Which of the crystals of the CsCl type that contain hydrogen comes closest to the wanted density

This page tracks a search through 8 crystals of the CsCl type that contain hydrogen for a density of 5.7 g/cm³ within 0.2 g/cm³, with each candidate calculated separately in the unnamed plane-wave code at the PBE level. For guidance, the table below gives the known mean atomic mass of each candidate.

```json
[
  {"candidate": "CsH", "mean atomic mass (u)": 67.0},
  {"candidate": "MgH", "mean atomic mass (u)": 12.7},
  {"candidate": "LiH", "mean atomic mass (u)": 4.0},
  {"candidate": "SnH", "mean atomic mass (u)": 59.9},
  {"candidate": "ZnH", "mean atomic mass (u)": 33.2},
  {"candidate": "HF", "mean atomic mass (u)": 10.0},
  {"candidate": "CdH", "mean atomic mass (u)": 56.7},
  {"candidate": "NaH", "mean atomic mass (u)": 12.0}
]
```

Since earlier results for crystals of the CsCl type that contain hydrogen show that those with a higher mean atomic mass mostly have a higher density, we let the mean atomic mass guide which candidate comes next.

The first candidate is CdH, and its density comes out as 6.8 g/cm³.

That is too high, so a crystal with a lower mean atomic mass is next: ZnH, whose mean atomic mass is 33.2 u. It gives 5.6 g/cm³.

Since the result agrees with the target value, 5.7 g/cm³, within the tolerance, this is the crystal we wanted.